At what strain along [001] under uniaxial stress does the band gap of Al4Ga3InN8 (Cm) come to 2.543 eV, within 0.004 eV? Calculations with r2SCAN+D4 in VASP will settle this. The structures used here were not relaxed with the same method. They had been relaxed earlier with r2SCAN. The calculations are limited to a fixed set of settings, namely 0, +0.5, +1 and +1.5 %, and no values in between are available.

Starting at 0 %, we find 2.570 eV. With the first run at one end of the range and its value too high, there is only one direction left to search. +1 % comes next and yields 2.515 eV. A straight line through the last two runs reaches the target at about +0.49 %. The nearest available setting is +0.5 %, and it gives 2.543 eV. The result is close enough to the target of 2.543 eV, and no further runs are needed.